Determination of the biaxial strain in the (001) plane required for a target mean nearest-neighbour distance in Hf2TiNbN4 (Pmn2_1)

The biaxial strain in the (001) plane at which the mean nearest-neighbour distance of Hf2TiNbN4 (Pmn2_1) reaches 2.151 Å, within 0.001 Å, was determined from PET-OMAD-S calculations performed with UPET. No runs are possible at settings other than -2, -1, 0, +1 and +2 %.

A first run at −1 % gave 2.162 Å.

The value obtained so far was too high. Since stretching a crystal usually moves its atoms apart, the search moved to −2 %, which gave 2.151 Å.

The deviation from the target of 2.151 Å is smaller than the tolerance, and the search was stopped at this point.